The question was which of 14 crystals that contain copper would give a formation energy of −0.8917 eV/atom, with a tolerance of 0.0300 eV/atom. Candidates were calculated one after the other with PET-OMat-S+D3(BJ) in UPET. The mean nearest-neighbour distance of each candidate was already known from earlier calculations and is listed below.

```
candidate      structure  mean nearest-neighbour distance (Å)
CuInS2              P3m1                                 2.34
Ga5CuS8            P-42m                                 2.27
ZnCdCu4Si2Se8         Pm                                 2.35
ZnCu2GeTe4         I-42m                                 2.56
MnCdCu4Si2Se8         Pm                                 2.35
Cu2SnPbSe4           I-4                                 2.50
InCuCl4             R-3m                                 2.24
InCuTe2            P-4m2                                 2.80
TaCu3Se3S            R3m                                 2.35
In5CuSe4S4          Cmm2                                 2.47
ZnAlCuSe3             Cm                                 2.39
Cu2GePbSe4           I-4                                 2.48
ScZnCdCuS4           I-4                                 2.35
CuSbCl4             C2/m                                 2.58
```

We used a trend seen in earlier results for crystals that contain copper: a larger mean nearest-neighbour distance mostly went with a higher formation energy.

1. The first candidate was Cu2SnPbSe4, whose formation energy came out at −0.1986 eV/atom.
2. Since the value was too high, the next candidate had a smaller mean nearest-neighbour distance. This was InCuCl4, with a mean nearest-neighbour distance of 2.24 Å, and it gave −0.8922 eV/atom.

With this result close enough to −0.8917 eV/atom, the search among the crystals was complete.